For HfAlNi (P-62m), the strain along [1-100] under uniaxial stress was sought at which the density of states near the Fermi level equalled 0.380 states/eV per atom to within 0.007 states/eV per atom. The density of states near the Fermi level was calculated with r2SCAN using VASP. No settings other than -3.6, -2.4, -1.2 and 0 % could be used for the runs.

At -3.6 %, the initial calculation yielded 0.460 states/eV per atom.
Because the opening run sat at an extreme of the range and its result exceeded the target, the search continued from the one side left open. Setting -2.4 % was tried next and yielded 0.425 states/eV per atom.
A straight line through the last two results reached the target at about -0.9 %. The nearest available setting was -1.2 %, which gave 0.401 states/eV per atom.
From a linear estimate based on the last two runs, the target was expected at about -0.1 %. The next run, at 0 %, gave 0.364 states/eV per atom.
Although the settings -1.2 % and 0 % were neighbours whose results enclosed the target of 0.380 states/eV per atom, neither result fell within the tolerance. The nearest value, 0.364 states/eV per atom, came from 0 %. A linear estimate between the two put the target at about -0.5 %.